# Share of P replaced by Sb as a control on the lattice parameter a of AlGa7As5P3 (Pm)

At which share of P replaced by Sb does the lattice parameter a of AlGa7As5P3 (Pm) come to 7.04 Å, within 0.02 Å? Calculations with PBEsol in VASP 6.6.1 are used to answer this. Only the settings 0, 33.3, 66.7 and 100 % were available for the runs.

Starting at 0 %, the calculation gives 6.83 Å.
With the first setting already at the limit of the range and its result too low, every remaining candidate lies on one side. Next in line is 33.3 %, with a result of 6.94 Å.
According to a straight line through the two latest runs, the target should be met near 64 %. The nearest setting, 66.7 %, gives 7.05 Å.
That result lies close enough to 7.04 Å, so no further run is needed.